Share of Ga replaced by Sc needed for a chosen formation energy in Ga2O3 (R-3)

For Ga2O3 (R-3), we look for the share of Ga replaced by Sc that brings the formation energy to -3.11 eV/atom, to within 0.08 eV/atom, using PBEsol calculations in VASP. For this, the options are 0, 25, 50, 75 and 100 %, with nothing outside that list.

We start at 25 %, which gives -2.29 eV/atom. Since the result is above the target and one run cannot show the way, the next run is at 0 %. It comes out at -1.89 eV/atom. Using a straight line through the two latest runs, the estimate is about 76 %. The nearest setting available is 75 %. Result: -3.14 eV/atom. This result is within tolerance, and the search is done.

For reference, the runs described so far are collected below in the order in which they were made.

| share replaced (%) | formation energy (eV/atom) |
|---|---|
| 25 | -2.29 |
| 0 | -1.89 |
| 75 | -3.14 |